Which share of Ga replaced by B brings the volume per atom of AlGa3P4 (P-43m) to 17.871 Å³, give or take 0.300 Å³? The answer comes from PBEsol calculations in VASP. The data set covers 0, 33.3, 66.7 and 100 % and no intermediate settings.

The search opens with a run at 100 %, which gives 13.685 Å³. Starting from an end of the range produced a value that was too low, so all remaining candidates lie on one side. Next in line is 33.3 %, with a result of 17.775 Å³. Since this lies within the tolerance of the target, no further runs are needed.